### Biaxial strain in the (110) plane needed for a given strain normal to the plane in Ba2ZrTiO6 (P4/mmm)

The aim is to find the biaxial strain in the (110) plane at which Ba2ZrTiO6 (P4/mmm) has a strain normal to the plane of 0.691 %, within 0.100 %. Method: PBE in VASP. The available settings are -2, -1, +1 and +2 %, and no others can be run.

The search starts at -2 %, with a result of 1.276 %. The current value is too high. It is known that a crystal that is stretched in a plane usually gets thinner across it. This points to +1 %, and the run there gives -0.608 %. By a straight line through the last two points, the target lies at about -1.1 %. -1 % is the nearest setting and gives 0.628 %. Close enough to the target. Search finished after three runs.